# Search among crystals that contain sodium for a wanted density

The question was which of 12 crystals that contain sodium would give a density of 5.010 g/cm³, with a tolerance of 0.100 g/cm³. Candidates were calculated one after the other with PBEsol in VASP 6.6.1.

The following table lists the mean atomic mass, already known for each candidate.

<table>
<tr><th>candidate</th><th>mean atomic mass (u)</th></tr>
<tr><td>Na3Ag3I2O2 (P-4m2)</td><td>67.84</td></tr>
<tr><td>BaNaSi4 (P2/m)</td><td>45.44</td></tr>
<tr><td>Na3Ag2 (P4/mmm)</td><td>56.94</td></tr>
<tr><td>Na2MgC2O6 (R-3)</td><td>17.30</td></tr>
<tr><td>NaGdSeS (R3m)</td><td>72.82</td></tr>
<tr><td>RbNaO2 (Pmmn)</td><td>35.11</td></tr>
<tr><td>Cs2NaAlH6 (Fm-3m)</td><td>32.18</td></tr>
<tr><td>KNa3O2 (Pn-3m)</td><td>23.34</td></tr>
<tr><td>Na4SrSeC (P-6m2)</td><td>38.65</td></tr>
<tr><td>Na2TaNO6 (R32)</td><td>33.69</td></tr>
<tr><td>NaCuSe (P4/nmm)</td><td>55.17</td></tr>
<tr><td>NaGe2N3 (Cmc2_1)</td><td>35.05</td></tr>
</table>

Previous results for crystals that contain sodium pointed to a higher density in those with a higher mean atomic mass, and this served as the guide for the search.

The calculation for the first candidate, Cs2NaAlH6, gave 3.511 g/cm³. Since the value was too low, the next candidate had a higher mean atomic mass. This was NaCuSe, with a mean atomic mass of 55.17 u, and it gave 4.975 g/cm³. This was the crystal we had been looking for, and the search ended there.